At what strain along [001] under uniaxial stress does the transverse strain of InH2F (P4/mmm) come to -0.12 % within 0.01 %? I determined this with r2SCAN calculations in GPAW 26.7.0. The available runs cover -1.5, -0.75, +0.75 and +1.5 % and nothing in between.

The first run, at -0.75 %, gives 0.07 %. At this point the value was too high, and it is known that a crystal that is stretched in one direction usually shrinks across it. Following that, I tried +0.75 %, which gave -0.06 %.

By a linear estimate from the last two runs, the target lies near +1.44 %. I run the closest available setting, +1.5 %, and get -0.12 %. That is close enough, so no further runs were needed.